Candidates among crystals that contain nitrogen with a prescribed elastic constant C12

Calculations with PET-OMat-S in UPET 0.3.1, performed for one candidate at a time, were used to find which of 16 crystals that contain nitrogen has an elastic constant C12 of 139.0 GPa, within 10.0 GPa. For each candidate, the table below lists the volume per atom from earlier calculations.

| candidate | structure | volume per atom (Å³) |
|---|---|---|
| TiW2CN2 | P-6m2 | 10.26 |
| AlB4PN4 | R3m | 7.96 |
| CrMoN2 | P6_3/mmc | 9.06 |
| Zr2Hf3CN4 | R3m | 12.04 |
| AlMoN2 | P3m1 | 11.31 |
| TiVMo2N4 | P-6m2 | 9.68 |
| ScBN2 | R-3m | 8.39 |
| LuSc4N5 | I4/m | 11.92 |
| Al3InN4 | P4/mmm | 9.79 |
| ZrW2N3 | P-3m1 | 10.87 |
| Ta2Nb2VN5 | P-6m2 | 10.59 |
| Ta2Mo3CN4 | P3m1 | 10.56 |
| HfTaNbN3 | I4mm | 11.25 |
| Sc3GaN4 | P-43m | 13.93 |
| Mg6Zn2AlN | P4/mmm | 21.60 |
| VSnN2 | R-3m | 12.28 |

The choice of the next candidate was based on earlier results for crystals that contain nitrogen, in which a larger volume per atom mostly accompanies a lower elastic constant C12. With ZrW2N3 as the first candidate, the elastic constant C12 is 198.2 GPa. With the value above the target, we turned to Sc3GaN4, whose volume per atom is larger at 13.93 Å³, giving 122.3 GPa. From the last two results, a straight line meets the target at a volume per atom of roughly 13.26 Å³. Among those left, VSnN2 is nearest with 12.28 Å³, and its result is 95.1 GPa. The result for VSnN2 moved away from the target, contrary to the rule of thumb, so the volume per atom is evidently not the only factor. The search continues. With the value below the target, we turned to HfTaNbN3, whose volume per atom is smaller at 11.25 Å³, giving 295.9 GPa. Assuming a linear relation between the last two points, the target corresponds to a volume per atom of roughly 12.05 Å³. Among the candidates left, Zr2Hf3CN4 is closest at 12.04 Å³, and it yields 139.3 GPa. The search among crystals stopped here, with the sought crystal identified after five runs.